Finding a suitable volume per atom among crystals that contain molybdenum

The task is to find, among 10 crystals that contain molybdenum, a crystal whose volume per atom is 16.0 Å³, to within 0.2 Å³. Each candidate is calculated in turn with PBE in Quantum ESPRESSO. Each candidate's mean atomic mass is known in advance. The values are as follows.

| candidate | structure | mean atomic mass (u) |
|---|---|---|
| Ti2MoSi2C5 | R3m | 31 |
| Ti4MoC5 | R-3m | 35 |
| MoC | rock salt | 54 |
| NbMo2 | CdI2 type | 95 |
| Al5Mo | R-3c | 38 |
| NbMo2Ge6 | C222 | 80 |
| Sr2WMoO8 | I-4 | 49 |
| TaMoC2 | C2/m | 75 |
| TiMo3N4 | P2/m | 49 |
| Ti2CrMo3N6 | P-31m | 43 |

Among crystals that contain molybdenum, earlier results show a general pattern: where the mean atomic mass is higher, the volume per atom is mostly larger as well. This helps guide the search.

Our first choice is TiMo3N4, and its volume per atom turns out to be 10.0 Å³. That is too low, so the next candidate should have a higher mean atomic mass: NbMo2, at 95 u. It gives 16.4 Å³. This is too high, so a crystal with a lower mean atomic mass comes next: NbMo2Ge6, with 80 u. It gives 15.7 Å³. After three runs, it is worth taking stock. The rule behind the search, together with the values computed so far, places the wanted mean atomic mass between 80 u and 95 u. None of the candidates left to try has a value in that interval, so the search stops at this point. Of the crystals computed, NbMo2Ge6 came closest, at 15.7 Å³.